Finding the biaxial strain in the (0001) plane at which B2PN (R3m) reaches a target mean nearest-neighbour distance

The question is which biaxial strain in the (0001) plane gives B2PN (R3m) a mean nearest-neighbour distance of 1.690 Å, with a tolerance of 0.001 Å. PET-OMAD-S calculations in UPET settle it. Runs are restricted to -1.5, -0.75, 0, +0.75 and +1.5 %, and the search is confined to these settings.

First, -0.75 %: the run gives 1.675 Å. It is known that stretching a crystal usually moves its atoms apart. Because the current value is too low, the next run used 0 % and obtained 1.680 Å. By a straight line through the last two runs, the target lies at about +1.50 %. Taking the nearest setting, +1.5 %, the result is 1.690 Å. That result is within the tolerance, and the search stops after three runs.

Each run mentioned above appears in the table below, listed in the order it was made.

| strain (%) | mean nearest-neighbour distance (Å) |
|---|---|
| -0.75 | 1.675 |
| 0 | 1.680 |
| 1.5 | 1.690 |